I search for the share of S replaced by Se that gives Sb2S3 (single layer) a band gap of 0.970 eV (tolerance 0.020 eV), calculating with LDA in VASP 6.6.1. The settings available to me are 0, 16.7, 50, 83.3 and 100 %, and no others.

Starting point: 16.7 %, giving 1.125 eV. Too high, and the direction is unknown after one run. Second run at 50 %: 0.983 eV. The result matches the target of 0.970 eV closely enough, so I end the search.